Which strain along [11-20] under uniaxial stress gives TiVN2 (R-3m) a Fermi velocity of 4.59 ×10⁵ m/s, within 0.02 ×10⁵ m/s? This is determined with PBEsol in VASP. Calculations can be run at -2.4, -1.2, 0, +1.2 and +2.4 % only.

First run at -1.2 %: 4.92 ×10⁵ m/s. The result lies above the target, and a single run gives no direction. The run at -2.4 % gives 4.97 ×10⁵ m/s. Moving the other way, to 0 %, gives 4.83 ×10⁵ m/s. Right direction, too short a step. The next run, at +1.2 %, gives 4.72 ×10⁵ m/s. A straight line through the last two runs reaches the target at about +2.6 %. The nearest available setting, +2.4 %, gives 4.60 ×10⁵ m/s. The result is within the tolerance, and the search stops.

For reference, the complete sequence of runs is tabulated below.

```
strain (%)  mean Fermi velocity (×10⁵ m/s)
-1.2                                  4.92
-2.4                                  4.97
0                                     4.83
1.2                                   4.72
2.4                                   4.60
```